We next determine the share of As replaced by Bi that gives LiMgAs (half-Heusler) a density of 4.4 g/cm³, within 0.1 g/cm³, through a series of PBEsol+D3 calculations in GPAW 26.7.0. Runs are available at 0, 25, 50, 75 and 100 % and at no other settings.

Beginning at 75 %, we find 4.9 g/cm³.

The value lies above the target. With only one point we cannot tell the direction, so we tried 50 % next and obtained 4.4 g/cm³. The result falls within the tolerance, so this setting is the one we keep.